In this exercise we look among 15 indium-doped crystals for one with a change in volume per atom of 3.793 %, within 0.200 %. The change in volume per atom is calculated for one candidate at a time with HSE06 in the unnamed code. Before starting, we gather the distance to the site's neighbours of each candidate from earlier calculations in the following table.

```
candidate    crystal structure                      defect  mean distance to neighbours (Å)
CdGeAs2                  I-42d  In-doped, cell of 40 atoms                           2.6682
CdP2                    Pna2_1  In-doped, cell of 24 atoms                           2.6155
Sr2SnO4                   Cmce  In-doped, cell of 28 atoms                           2.1137
ZnCuAgSnTe4                I-4  In-doped, cell of 32 atoms                           2.8002
ZnHgSn2Sb4                 I-4  In-doped, cell of 32 atoms                           2.8197
TiS2                  I4_1/amd  In-doped, cell of 24 atoms                           2.6026
BN                    wurtzite  In-doped, cell of 72 atoms                           1.9140
BP                 zinc blende  In-doped, cell of 54 atoms                           2.3040
Mo3Sn                    Pm-3n  In-doped, cell of 32 atoms                           2.8318
RuSi                 CsCl type  In-doped, cell of 32 atoms                           2.6196
AgAu3                   I4/mmm  In-doped, cell of 32 atoms                           2.9389
Ti3AlC                   Pm-3m  In-doped, cell of 35 atoms                           2.9914
TiAl5Ru6                  Cmmm  In-doped, cell of 36 atoms                           2.6564
RhSn2                   I4/mcm  In-doped, cell of 24 atoms                           3.2148
MoP                    WC type  In-doped, cell of 36 atoms                           2.5873
```

The choice of candidates is guided by earlier results for indium-doped crystals, in which a larger distance to the site's neighbours mostly comes with a smaller change in volume per atom. We start with In-doped TiS2, whose change in volume per atom comes out as 2.495 %. Because the value is below the target, we look for a smaller distance to the site's neighbours and take In-doped BP (2.3040 Å). Its result is 3.740 %. The search among the crystals is complete, since this one meets the target of 3.793 %.